Sought here is the biaxial strain in the (001) plane that gives ScAlGaInO6 (Cm) a band gap of 2.401 eV within 0.020 eV. The values come from PBEsol in VASP. Runs are possible only at -1.2, 0, +1.2 and +2.4 %.

The search begins at -1.2 %, with a result of 2.900 eV. Starting from an extreme setting gave a value that was too high. That leaves settings on one side only, and +1.2 % comes next, with a result of 2.607 eV.

From the last two results, a straight line suggests roughly +2.9 %. The nearest choice is +2.4 %, which gives 2.407 eV. The target of 2.401 eV is met within the tolerance, and the search is complete after three runs.